# Search among crystals that contain tantalum for a specified value of the mean nearest-neighbour distance

Calculations with PET-OMat-S in UPET are used to find, among 13 crystals that contain tantalum, a crystal whose mean nearest-neighbour distance equals 2.03 Å to within 0.03 Å. Only one candidate is calculated at a time.

Known values of the mean atomic mass are collected for every candidate in the table below.

| candidate | mean atomic mass (u) |
|---|---|
| Ta2Ir (I4/mcm) | 185 |
| TaNb5W6 (Cm) | 146 |
| TiTa2C3 (I4/mmm) | 74 |
| Ta3Si2Ge4 (C2) | 99 |
| Ta2InC (P6_3/mmc) | 122 |
| Ca2TaVO6 (P4/mmm) | 41 |
| TaB2 (P6/mmm) | 68 |
| TaAlMoC (P6_3mc) | 79 |
| Ta3Nb3PN5 (C2) | 77 |
| TiTaMo (P3m1) | 108 |
| Ta2Nb3CN4 (I4/mmm) | 71 |
| Ta3N5 (Imm2) | 77 |
| TaWAs2 (Pmm2) | 129 |

Candidates were chosen with reference to earlier results for crystals that contain tantalum, which show that a higher mean atomic mass mostly goes with a larger mean nearest-neighbour distance.

The search is started with TaNb5W6, which gives 2.77 Å.

Since the value is too high, the search moves to a lower mean atomic mass. For TaB2, with 68 u, 2.01 Å is obtained.

This crystal is thus the one sought, and no further candidates were calculated. In total, two runs were made.